Our target is an effective hole mass of 0.76 mₑ, within 0.10 mₑ, among 12 crystals that contain oxygen. The effective hole mass is calculated one crystal at a time with r2SCAN in VASP. Here is the band gap for each candidate, taken from earlier calculations.

```
candidate  structure  band gap (eV)
LaMgScO4      P4/nmm            2.6
CaTiO3          Amm2            2.6
TaBiO4         P-4m2            1.4
Mg4ZnSnO6      P-3m1            0.5
CsCa4AsO3      P-6m2            1.8
ZrHf2TiO8       Cmmm            3.0
KLaTi2O6        Pmm2            2.2
Ba2NbBiO6       I4/m            2.6
Al3GaO6           Cm            4.5
TiSi2O6         C222            4.6
ZrHfGe2O6       P4mm            1.7
YNbSiGeO8      I-4m2            3.3
```

The choice is guided by earlier results for crystals that contain oxygen, in which those with a larger band gap mostly have a larger effective hole mass.

1. The first candidate, TiSi2O6, comes out at 2.09 mₑ.
2. The value is too high. Going to a smaller band gap, the next candidate is ZrHf2TiO8 at 3.0 eV, giving 2.06 mₑ.
3. That is too high, so next we take a crystal with a smaller band gap: TaBiO4, whose band gap is 1.4 eV. It gives 0.83 mₑ.

This is the crystal we were looking for, found after three runs.